At which pressure does the lattice parameter a of Rh (fcc) reach 3.85 Å, within 0.01 Å? Calculations with GFN1-xTB in tblite 0.8.0 answer this. Only the settings 0, 5, 10, 15 and 20 GPa are available for runs.

A first run at 10 GPa yields 3.79 Å. The value is too low, and pressure usually shortens the lattice parameters. The next setting is therefore 5 GPa, with a result of 3.82 Å. The last two runs give a linear estimate of about 0.0 GPa, so the next run is at 0 GPa, the nearest available setting. It gives 3.85 Å. The result lies within the tolerance of the target, and the search stops after three runs.